## Selecting a crystal from crystals that contain germanium by its volume per atom

We search 11 crystals that contain germanium for a crystal with a volume per atom of 13.14 Å³, accepting deviations up to 0.50 Å³. Each candidate is calculated separately with PBEsol in GPAW 26.7.0. Already available for every candidate is the mean atomic mass, listed in the following table.

```
candidate     structure  mean atomic mass (u)
Hf3SiGe2N8           Pm                    59
MnCr2CoGe2         P3m1                    61
GePbAs2             R3m                   107
Ge7Pb              P3m1                    89
ZnCu2GeTeSe3         P1                    79
SiGe2             I-4m2                    58
Pt4GePb           P-6m2                   177
SiGe3             P-3m1                    61
Zr3Ti3SiGe2       P-62m                    66
Ba4Si7Ge             C2                    68
Si4GeC3              P1                    28
```

The choice of candidate follows a trend seen in earlier results for crystals that contain germanium: where the mean atomic mass is higher, the volume per atom is mostly larger as well. We begin with Hf3SiGe2N8, and the calculation gives 14.15 Å³. Because the last result is too high, we move to SiGe2, whose mean atomic mass of 58 u is lower. The calculation yields 21.93 Å³. Against the expectation, the value for SiGe2 lies further from the target, which shows that the mean atomic mass does not determine the outcome by itself. We proceed with the search. Since the result lies above the target, we turn to a crystal with a lower mean atomic mass, namely Si4GeC3 at 28 u. It gives 13.32 Å³. That agrees with the target of 13.14 Å³ closely enough, so this is the crystal in question, and the search stops.